Among 13 crystals of space group P3m1, one with a volume per atom of 30.10 Å³ (tolerance 0.70 Å³) is sought. Each candidate is calculated in turn at the r2SCAN level in VASP.

The following table lists the candidates with their mean atomic masses, which are known beforehand.

```json
[
  {"candidate": "Nb2Cu3Ag", "mean atomic mass (u)": 80.72},
  {"candidate": "MgHgTeSe", "mean atomic mass (u)": 107.87},
  {"candidate": "MgAl2GeC", "mean atomic mass (u)": 32.58},
  {"candidate": "ZrNbWC3", "mean atomic mass (u)": 67.33},
  {"candidate": "HfNbAlC", "mean atomic mass (u)": 77.60},
  {"candidate": "CaZn2CdO4", "mean atomic mass (u)": 43.41},
  {"candidate": "Ge2SnTe2Se", "mean atomic mass (u)": 99.69},
  {"candidate": "Al4PN3", "mean atomic mass (u)": 22.62},
  {"candidate": "Si3SnO8", "mean atomic mass (u)": 27.58},
  {"candidate": "B3As2N", "mean atomic mass (u)": 32.71},
  {"candidate": "Nb2CN", "mean atomic mass (u)": 52.96},
  {"candidate": "ZnCd2HgSe4", "mean atomic mass (u)": 100.83},
  {"candidate": "Zn5HgTe6", "mean atomic mass (u)": 107.76}
]
```

Among crystals of space group P3m1, a higher mean atomic mass has mostly been found together with a larger volume per atom in earlier results. This trend is used to select candidates.

First run: Nb2CN, with a volume per atom of 13.88 Å³. The result falls short of the target. The next candidate has a higher mean atomic mass: MgHgTeSe (107.87 u), which gives 31.43 Å³. The linear estimate is a mean atomic mass of about 103.71 u. Among the candidates not yet calculated, ZnCd2HgSe4 is closest with 100.83 u. It gives 27.51 Å³. Fitting a straight line to the last two points, the target corresponds to a mean atomic mass near 105.48 u. Zn5HgTe6, at 107.76 u, is the nearest candidate left and yields 29.65 Å³. The crystal therefore matches the target, and no further candidates are needed.